Minimum direct gap among crystals with the wurtzite structure

Search across 14 crystals with the wurtzite structure. Target minimum direct gap: 0.93 eV ± 0.20 eV. Each candidate is run with G0W0@LDA in ABINIT. All structures were relaxed with PBE before these calculations. Mean atomic mass, already available, per candidate:

| candidate | mean atomic mass (u) |
|---|---|
| MgTe | 75.95 |
| BN | 12.41 |
| GaN | 41.87 |
| InP | 72.90 |
| ZnO | 40.69 |
| AlN | 20.49 |
| SiC | 20.05 |
| CuBr | 71.72 |
| GaP | 50.35 |
| CuCl | 49.50 |
| AgCl | 71.66 |
| SnC | 65.36 |
| BeS | 20.54 |
| CdSe | 95.69 |

Among crystals with the wurtzite structure, earlier results link a higher mean atomic mass to a smaller minimum direct gap in most cases. The search uses this to pick the next candidate.

First candidate: BN. Minimum direct gap: 10.20 eV. Result too high. Next candidate CdSe, mean atomic mass 95.69 u, higher than before. Result 1.05 eV. Target met. This crystal ends the search after two runs.